Calculations with r2SCAN in VASP were used to determine at which share of Hf replaced by Zr the mean nearest-neighbour distance of Hf3TiS8 (single layer) comes to 2.4989 Å, within 0.0006 Å. Runs are available at 0, 33.3, 66.7 and 100 % and at no other settings, which means the setting in question can only be one of these.

A first calculation at 0 % yields 2.4868 Å. The first run sat at one end of the available settings, and its value came out too low. That left settings on one side only, so the search moved to 33.3 %, which gave 2.4893 Å.

The change went the right way but fell short, and a run further along, at 66.7 %, yields 2.4918 Å. Continuing in the same direction, the next run at 100 % gives 2.4991 Å. This lies within the tolerance, so the search ends here after four runs.